Crystals of space group I-42m: search by lattice parameter a

Which of 11 crystals of space group I-42m has a lattice parameter a of 5.95 Å, within 0.03 Å? We calculate the lattice parameter a one candidate at a time with AM05 in VASP 6.6.1.

The known mean atomic mass of every candidate appears in the following table.

<table>
<tr><th>candidate</th><th>mean atomic mass (u)</th></tr>
<tr><td>Cu2ZnSnS4</td><td>54.9</td></tr>
<tr><td>LaLuAl2O6</td><td>46.4</td></tr>
<tr><td>Mg2AlCuSe4</td><td>56.9</td></tr>
<tr><td>ZnCu2SiTe4</td><td>91.4</td></tr>
<tr><td>LuYAl2O6</td><td>41.4</td></tr>
<tr><td>CaTi2PbO6</td><td>43.9</td></tr>
<tr><td>Cu2HgSnS4</td><td>71.8</td></tr>
<tr><td>Zn2GaCuTe4</td><td>96.8</td></tr>
<tr><td>Cu3SbS4</td><td>55.1</td></tr>
<tr><td>Zn2InCuS4</td><td>54.7</td></tr>
<tr><td>Zn2AlCuS4</td><td>43.7</td></tr>
</table>

Among crystals of space group I-42m, a higher mean atomic mass mostly goes with a larger lattice parameter a, according to earlier results. This guides which candidate we try.

We start with CaTi2PbO6, which gives 5.44 Å. The result is too low. Next comes Cu2HgSnS4, whose mean atomic mass is higher at 71.8 u, and it yields 5.55 Å. Too low, so we pick Zn2GaCuTe4, with a higher mean atomic mass of 96.8 u, and get 6.05 Å. Fitting a straight line to the last two results gives about 91.8 u for the mean atomic mass. The closest candidate left is ZnCu2SiTe4 (91.4 u), which yields 5.96 Å. That makes this crystal the one we want, and we stop here.